# Setting the thickness of a film with (100) faces so that TiTaN (Cmmm) has the required work function

We seek the thickness of a film with (100) faces at which TiTaN (Cmmm) has a work function of 3.53 eV (tolerance 0.01 eV). The work function is calculated with PBE, using VASP. The available settings are 3.5, 7, 10.5 and 14 Å. Runs cannot be performed anywhere else.

Starting at 10.5 Å, the calculation gives 3.49 eV. Too low, but the direction cannot be judged from one point. A second run at 14 Å gives 3.47 eV. Since the last step went the wrong way, 7 Å, on the opposite side, is tried next, giving 3.53 eV. This is within the tolerance of the target, so the search ends here.